Which pressure gives ZrTiPb2O6 (Amm2) the density we want

So for ZrTiPb2O6 (Amm2), we're looking for the pressure where the density comes out at 8.308 g/cm³, within 0.040 g/cm³. The runs are PBEsol, done in VASP 6.6.1. Runs are possible at 0, 5, 10 and 15 GPa. That's the full list.

We start at 0 GPa. That gives 8.007 g/cm³. So far the value is too low. We know that pressure raises the density. So the next setting is 10 GPa. It gives 8.583 g/cm³. The straight line through the last two results reaches the target near 5.2 GPa. So next is 5 GPa, the closest we have. That gives 8.325 g/cm³. Close enough to 8.308 g/cm³. We can stop.